We want to find the biaxial strain in its plane that brings the band gap of GeSnS3 (single layer) to 2.389 eV, within 0.007 eV. The band gap is calculated with r2SCAN, using GPAW 26.7.0. Only the settings 0, +1, +2 and +3 % can be used for the calculations.

At +1 %, the first calculation gives 2.369 eV. The value is below the target. With only one run it is not yet clear which direction raises it, so the next run is at +2 %, which gives 2.324 eV. The value moved away from the target, so the search continues on the other side, at 0 %. It gives 2.387 eV. With this result inside the tolerance, the search for 2.389 eV is complete after three runs.